We look for the crystal among 16 crystals of four elements whose transverse speed of sound is 2.14 km/s, within 0.09 km/s, and calculate the transverse speed of sound of one candidate at a time with SevenNet-0 in SevenNet.

For each candidate, earlier calculations already provide the mean nearest-neighbour distance. The following table summarises these values.

\begin{tabular}{lr}
\hline
candidate & mean nearest-neighbour distance (Å) \\
\hline
CdCoSn2O6 (R3) & 2.0909 \\
YScSi2O7 (C2/c) & 1.7387 \\
Al3GaIn2N6 (P1) & 1.9549 \\
MnFeCo4Ni2 (P3m1) & 2.4458 \\
Ti2Pd2SiGe (Pmn2\_1) & 2.5239 \\
LuYSi2O7 (C2) & 1.7511 \\
Zn2CuGeO4 (R3m) & 1.9793 \\
TiZnCu2Se4 (I-42m) & 2.4436 \\
TiPbSeO2 (P4/mmm) & 2.2810 \\
BaHfAl2O6 (P4/mmm) & 2.0084 \\
MgZn2CdSe4 (Cm) & 2.5275 \\
Ca2WTeO8 (I-4) & 1.9486 \\
Ni2Pt2Si3Ge (Pm) & 2.4064 \\
LiSn2BiO6 (R3) & 2.1163 \\
Ti2INF2 (Pmmm) & 2.1603 \\
MgCd3Te2Se2 (P3m1) & 2.7198 \\
\hline
\end{tabular}

Among crystals of four elements, a larger mean nearest-neighbour distance mostly goes with a lower transverse speed of sound, as earlier results show. The search uses this to pick candidates.

1. For the first candidate, LiSn2BiO6, the calculation gives 2.74 km/s.
2. Too high, so we pick a crystal with a larger mean nearest-neighbour distance. The choice is TiPbSeO2, at 2.2810 Å, which gives 2.63 km/s.
3. Since the value is too high, the search moves to MnFeCo4Ni2, whose mean nearest-neighbour distance is larger at 2.4458 Å. Its result is 2.84 km/s.
4. The result for MnFeCo4Ni2 moves away from the target, against the rule of thumb, so the mean nearest-neighbour distance is not all that matters. The search goes on. To bring the result down, the next candidate is MgCd3Te2Se2, whose mean nearest-neighbour distance of 2.7198 Å is larger. It gives 1.48 km/s.
5. A linear estimate calls for a mean nearest-neighbour distance of about 2.5868 Å. The nearest candidate still untried is MgZn2CdSe4, at 2.5275 Å, and its result is 1.97 km/s.
6. To raise the result, the next candidate is Ti2Pd2SiGe, whose mean nearest-neighbour distance of 2.5239 Å is smaller. It gives 2.10 km/s.

The search therefore ends with this crystal, after six runs.